### The minimum direct gap of crystals that contain gallium and the search for a target value

A minimum direct gap of 2.00 eV is wanted, within 0.09 eV. The candidates are 11 crystals that contain gallium. Each is calculated in turn, with PBE in VASP.

The volume per atom of each candidate is known from earlier calculations. The values are listed below.

\begin{tabular}{lr}
\hline
candidate & volume per atom (Å³) \\
\hline
AlGa2SbP2 (Cm) & 23.563 \\
Al4GaAs5 (Imm2) & 23.590 \\
Al3GaP4 (P-43m) & 20.869 \\
ScAl3Ga2N6 (C2/m) & 9.422 \\
YGa3B4O12 (R32) & 9.936 \\
AlGaIn2AsP3 (Pmm2) & 24.187 \\
Al6GaSb7 (R3m) & 30.224 \\
GaIn2P3 (Imm2) & 24.459 \\
GaInO3 (R32) & 11.651 \\
Ga3In4P7 (R3m) & 24.036 \\
Y2GaBN4 (Pm) & 12.252 \\
\hline
\end{tabular}

Earlier results are available for crystals that contain gallium. They show that those with a larger volume per atom mostly have a smaller minimum direct gap, and the candidates are chosen accordingly. First, Ga3In4P7 is calculated. The result is 0.52 eV. The result is too low. A smaller volume per atom is therefore sought. Y2GaBN4 is chosen (12.252 Å³), and it gives 1.99 eV. This is the crystal that was looked for, and the search ends.